**Finding the thickness of a film with (001) faces that gives Nb (bcc) a chosen mean nearest-neighbour distance**

Using PET-OMAD-S in UPET 0.3.1, we look for the thickness of a film with (001) faces that brings the mean nearest-neighbour distance of Nb (bcc) to 2.795 Å, within 0.003 Å. The set of allowed settings is limited to 4.9, 9.8, 14.7 and 19.6 Å.

The search begins with a run at 9.8 Å, which gives 2.765 Å. We are below the target, but one run cannot tell us the direction. A second run at 14.7 Å gives 2.786 Å. The value moved toward the target, though not far enough. So we continue to 19.6 Å, which gives 2.796 Å. With this result close enough to 2.795 Å, the search ends after three runs.

The following table shows each of the runs described above, in chronological order.

```json
[
  {"thickness (Å)": 9.8, "mean nearest-neighbour distance (Å)": 2.765},
  {"thickness (Å)": 14.7, "mean nearest-neighbour distance (Å)": 2.786},
  {"thickness (Å)": 19.6, "mean nearest-neighbour distance (Å)": 2.796}
]
```